A screen of crystals with the zinc-blende structure for a given mean nearest-neighbour distance

The question here is which of the 12 crystals with the zinc-blende structure comes to a mean nearest-neighbour distance of 2.660 Å, to within 0.030 Å. Calculations are done one candidate at a time, with SCAN in GPAW.

Each candidate's mean atomic mass, known in advance, is as follows.

| candidate | mean atomic mass (u) |
|---|---|
| SnC | 65.36 |
| RbF | 52.23 |
| GeC | 42.32 |
| MgSe | 51.64 |
| AlP | 28.98 |
| SiGe | 50.36 |
| AlAs | 50.95 |
| AlN | 20.49 |
| AlSb | 74.37 |
| CdSe | 95.69 |
| SiC | 20.05 |
| GaN | 41.87 |

For crystals with the zinc-blende structure, earlier results link a higher mean atomic mass to a larger mean nearest-neighbour distance in most cases, so candidates were chosen with this in mind. The search begins with GaN, whose mean nearest-neighbour distance comes out at 1.967 Å. The value is below the target, so CdSe is chosen for its higher mean atomic mass of 95.69 u. Its result is 2.645 Å. As this is close enough to the target of 2.660 Å, no further crystals were examined.